### Finding the pressure at which Zr2Sn2SeS7 (P3m1) reaches a given density

We wish to determine the pressure for which Zr2Sn2SeS7 (P3m1) has a density of 4.64 g/cm³, allowing a tolerance of 0.01 g/cm³. Each trial is a calculation with PET-OMat-S+D3(BJ), carried out in UPET 0.3.1. The search is restricted to the settings at which runs can be performed, namely 0, 0.5, 1 and 2 GPa.

The first run, at 0 GPa, gives 4.41 g/cm³. Because pressure raises the density, a result that is too low tells us on which side of the current setting to look. The next run uses 0.5 GPa and yields 4.48 g/cm³. A straight line through the last two runs reaches the target at about 1.64 GPa. The nearest available setting is 2 GPa, which gives 4.64 g/cm³. This value is close enough to 4.64 g/cm³, and the search is complete after three runs.

The runs described above are collected in the following table, in the order in which they were carried out.

| pressure (GPa) | density (g/cm³) |
|---|---|
| 0 | 4.41 |
| 0.5 | 4.48 |
| 2 | 4.64 |